Which of 12 crystals that contain antimony has a band gap of 0.899 eV, within 0.050 eV? I worked through them one at a time with TPSS calculations in VASP. The crystal structures come from a prior r2SCAN relaxation. I started from the mean atomic mass, which is known for all candidates:

```
candidate     structure  mean atomic mass (u)
InSb2            P6/mmm                 119.4
AlGa3InSbAs4         Cm                  77.2
MgCdPb2Sb4          I-4                 129.8
NaSbO2             C2/c                  44.2
SnSb             P6/mmm                 120.2
Al2Ga2SbAs2P       Fmm2                  62.0
Mo3Sb7            Im-3m                 114.0
MgSiSb2O8          Amm2                  35.3
KSb2               C2/m                  94.2
AlGa2Sb3         C222_1                  88.6
V4Fe4Bi3Sb        P-43m                  98.0
In2SbAs             R3m                 106.6
```

In earlier results for crystals that contain antimony, the ones with a higher mean atomic mass mostly had a smaller band gap, which is what I used here.

1. The first candidate is InSb2, and its band gap comes out as 0.000 eV.
2. The value is too low, so Al2Ga2SbAs2P is tried next for its lower mean atomic mass of 62.0 u. It gives 0.912 eV.

This is the one, and the search ends here.